# Picking a crystal from films with (100) faces that contain niobium by its density of states near the Fermi level

Which of 14 films with (100) faces that contain niobium has a density of states near the Fermi level of 0.950 states/eV per atom, within 0.040 states/eV per atom? We calculate the density of states near the Fermi level one candidate at a time with PBEsol in GPAW 26.7.0. From earlier calculations, the mean nearest-neighbour distance of each candidate is already known:

\begin{tabular}{lrrr}
\hline
candidate & crystal structure & film & mean nearest-neighbour distance (Å) \\
\hline
NbAsP(100) & C2/m & 11.9 Å & 2.45 \\
TiNbO4(100) & – & 10 Å, O at the surface & 1.91 \\
ZrNb3C2(100) & – & 11 Å, Zr at the surface & 2.16 \\
TiNbSi2Ge2(100) & C2 & 4.3 Å & 2.54 \\
NbS2(100) & rutile & 9.0 Å & 2.37 \\
TaNbAsP(100) & Imm2 & 5.0 Å & 2.48 \\
Zr5Ti3Nb2(100) & – & 8 Å, Nb at the surface & 2.81 \\
NbWSi4(100) & Cmmm & 9.1 Å & 2.58 \\
TiNbSi2(100) & – & 7 Å, Nb at the surface & 2.62 \\
Nb2C(100) & – & 11 Å, Nb at the surface & 2.13 \\
NbMo(100) & P2/m & 6.5 Å & 2.61 \\
Ta2NbW3(100) & – & 10 Å, Nb at the surface & 2.69 \\
NbGa3(100) & I4/mmm & 9.4 Å & 2.67 \\
Ta2NbC3(100) & C2/m & 20.0 Å & 2.18 \\
\hline
\end{tabular}

Earlier results for films with (100) faces that contain niobium point to a trend. A larger mean nearest-neighbour distance mostly comes with a higher density of states near the Fermi level, so we pick candidates accordingly.

First up is NbAsP(100), which gives 0.332 states/eV per atom.

Because the result is too low, Zr5Ti3Nb2(100) is calculated next. Its mean nearest-neighbour distance of 2.81 Å is larger, and it yields 1.360 states/eV per atom.

A straight line through the last two results puts the target at a mean nearest-neighbour distance of about 2.67 Å. Of the remaining candidates, NbGa3(100) comes closest, with 2.67 Å, and gives 0.470 states/eV per atom.

From the last two results, a linear estimate places the target at a mean nearest-neighbour distance of about 2.75 Å. Among the candidates left, Ta2NbW3(100) with 2.69 Å is nearest. It gives 1.300 states/eV per atom.

The search comes up empty this time. Every result so far, together with the rule we followed, points to a mean nearest-neighbour distance between 2.67 Å and 2.69 Å for the wanted crystal. Yet no untried candidate has a value in that window. Ta2NbW3(100) came closest, with 1.300 states/eV per atom.